We want the biaxial strain in the (001) plane at which the in-plane stress of Ba2NbSnO6 (P4/mmm) comes to 4.1 GPa, give or take 0.4 GPa, and we are finding it with PBE in VASP 6.6.1. For now, the set of settings we can run is limited to -1.5, -0.75, +0.75 and +1.5 %.

Starting from -1.5 %, we get -4.6 GPa. So far the result is too low. Since more stretching needs more tensile stress, we moved to +0.75 % next, and that gave 2.1 GPa. From the last two points, a straight line hits the target at roughly +1.42 %. The closest setting on offer is +1.5 %, with a result of 4.0 GPa. That is within the tolerance, so the search ends here after three runs.